**Searching among crystals that contain indium for a chosen minimum direct gap**

The task is to find which of 12 crystals that contain indium has a minimum direct gap of 0.65 eV, give or take 0.10 eV. Each candidate is calculated in turn with WC, using SIESTA. Before these calculations, each structure was relaxed with another method, r2SCAN. The mean atomic mass of every candidate is already known and is listed in the table below.

```
candidate          mean atomic mass (u)
GaIn3P4 (R3m)                     67.26
Al2Ga2InN5 (R3m)                  37.83
GaInO3 (R3c)                      46.51
YSc2InN4 (Pmm2)                   43.71
AlIn2BN4 (I-4)                    40.43
Al5InN6 (P2/m)                    27.81
Y3Sc2InN6 (P-3m1)                 46.29
LuScAlInO6 (R3)                   45.77
InSiP (R3m)                       57.96
AlGaInAs3 (Imm2)                  72.72
Y2AlIn3N6 (Cm)                    52.77
AlIn3Cu4O8 (P2/m)                 47.10
```

The choice of candidates is guided by what earlier results show for crystals that contain indium: a higher mean atomic mass usually comes with a smaller minimum direct gap.

We start with Al2Ga2InN5. Its minimum direct gap is 1.07 eV.

The result is above the target. Turning to a crystal with a higher mean atomic mass, we pick YSc2InN4 (43.71 u) and get 0.65 eV.

With this, the target of 0.65 eV is met within the tolerance, and the search among the crystals is over.